Which share of P replaced by As brings the maximum zone-centre vibration frequency of LiZnP (half-Heusler) to 354.85 cm⁻¹ within 2.00 cm⁻¹? PBE runs in VASP decide it. Runs are possible only at 0, 25, 50, 75 and 100 %.

Start at 50 %, giving 376.80 cm⁻¹.

Too high. A second run at 0 % shows which way to go. It gives 388.65 cm⁻¹.

The last step moved away from the target, so 75 %, on the other side, is tried. It gives 367.26 cm⁻¹.

Still short of the target. Continuing to 100 % gives 354.15 cm⁻¹.

This lies within tolerance. No further runs are needed.

An interpolation between runs puts exactly 354.85 cm⁻¹ at about 98.7 %.